## The bulk modulus of crystals that contain arsenic: locating a crystal with a wanted value

Among 11 crystals that contain arsenic, the one with a bulk modulus of 55.9 GPa is to be found, to within 4.0 GPa. The candidates are calculated one at a time in UPET with PET-OMat-S+D3(BJ).

Earlier calculations have provided the formation energy of all candidates. They are collected in the following table.

```
candidate      structure  formation energy (eV/atom)
MgGeAs2           Pna2_1                       -0.21
AlInSbAs              Pm                       -0.13
Ga4InAs5             I-4                       -0.26
Al3In3Bi3As2P         Cm                       -0.02
Co4SbAs3S4            R3                       -0.55
Al3SbAsP              Cm                       -0.32
AlGa2In3As6           P1                       -0.24
Ga4InAs4P            I-4                       -0.28
ZnCdAs2S6             C2                       -0.30
In3AsP2               Cc                       -0.18
B3AsP2              Imm2                       -0.31
```

The choice of candidates can be guided by earlier results for crystals that contain arsenic. In those, the bulk modulus was mostly lower when the formation energy was higher.

The search is started with B3AsP2. Its bulk modulus comes out as 149.5 GPa. The value is too high. The next candidate is therefore Al3In3Bi3As2P, whose formation energy of -0.02 eV/atom is higher, and 48.7 GPa is found for it. The value is too low. The next candidate is therefore AlInSbAs, whose formation energy of -0.13 eV/atom is lower, and 53.2 GPa is found for it. The target, 55.9 GPa, is met within the tolerance, so the search ends with this crystal after three runs.